How the biaxial strain in the (001) plane must be set to reach the wanted minimum direct gap in AlGa2As3 (Imm2)

Task: determine the biaxial strain in the (001) plane for which the minimum direct gap of AlGa2As3 (Imm2) equals 0.697 eV to within 0.020 eV, using PBE calculations in Quantum ESPRESSO 7.5. All structures were first relaxed using PBEsol. The available settings are -1.6, -0.8, 0, +0.8 and +1.6 %. Runs cannot be performed anywhere else.

Run 1 at +0.8 %: 0.767 eV. Since the result exceeds the target and one run gives no direction, we next try 0 % and obtain 0.878 eV. A straight line through the two latest results meets the target near +1.30 %, so the next run is at +1.6 %: 0.653 eV. So no available setting reaches 0.697 eV within the tolerance: +0.8 % and +1.6 % are neighbours whose results lie on either side of it. We settle on +1.6 %, the closer of the two, with 0.653 eV. By linear interpolation the target corresponds to about +1.29 %.